A band gap of 2.32 eV, within 0.09 eV, is sought among 12 crystals of three elements. For this purpose, the candidates are calculated individually with GPAW 26.7.0 at the r2SCAN+D3(BJ) level. The crystal structures were relaxed beforehand with r2SCAN.

For all candidates, the mean atomic mass is available beforehand. The values are listed below.

```
candidate  structure  mean atomic mass (u)
Al2SbAs          R3m                    63
ZnHg2Se3        P3m1                   117
Ga6AsP5           Cm                    54
In2SeS        P4/mmm                    85
MgSiAs2        I-42d                    51
Al3SbAs2       I-4m2                    59
Al2SbAs        P-6m2                    63
Ag3Au3Sn2      P-6m2                   144
K6ZnS4        P6_3mc                    39
AlBAs2         P-3m1                    47
SiGe3O8          R-3                    31
GeSnO4        P2_1/c                    43
```

Earlier results for crystals of three elements show that those with a higher mean atomic mass mostly have a smaller band gap. This was used to guide the choice of candidates. For Al3SbAs2, the first candidate, the band gap is calculated to be 1.52 eV. Since the value is too low, the search moves to a lower mean atomic mass. For SiGe3O8, with 31 u, 2.35 eV is obtained. As this value lies within the tolerance of the target, the search among the crystals was concluded with this candidate.